At which biaxial strain in the (001) plane does the strain normal to the plane of Zr2HfGeO8 (I-4) come to 0.693 %, within 0.070 %? We answer this with PBEsol calculations in CP2K. The available settings are -1, -0.5, +0.5 and +1 %. No others can be used.

First run: at +1 %, the value is −0.648 %. The value so far is too low. We know that a crystal that is stretched in a plane usually gets thinner across it. The next setting is therefore +0.5 %. It gives −0.331 %. A linear estimate puts the target at about −1.12 %. The closest setting we can use is −1 %. This yields 0.689 %. This matches the target of 0.693 % within the tolerance. The search ends after three runs.